Using CP2K 2026.2 with LDA, we look for the share of Zn replaced by Cd at which the lattice parameter c of ZnS (wurtzite) comes to 6.70 Å, to within 0.03 Å. Runs are possible only at 0, 33.3, 66.7, 83.3 and 100 %.

With 33.3 % as the starting point, the value is 6.32 Å.

Since the value is too low and a single run cannot tell the direction, 66.7 % is tried next, giving 6.50 Å.

Not yet far enough. At 83.3 %, further along, the value is 6.61 Å.

Following a straight line through the last two runs leads to about 97 %. At 100 %, nearest to that, the result is 6.70 Å.

This falls within the tolerance, so the search for 6.70 Å ends with four runs.